Goal: find the biaxial strain in the (100) plane at which GaAl3As4 (Amm2) has an in-plane stress of −3.5 GPa, within 0.4 GPa. We use PBEsol calculations in VASP 6.6.1. The data set covers -2.4, -1.2, +1.2 and +2.4 % and no other settings.

The search begins at +1.2 %, with a result of 1.8 GPa. The last value was too high. It is known that more stretching needs more tensile stress. The next run therefore uses −2.4 %, and the result is −3.7 GPa. This matches the target of −3.5 GPa within the tolerance. The search stops after two runs. An interpolation between the runs gives exactly −3.5 GPa at about −2.27 %.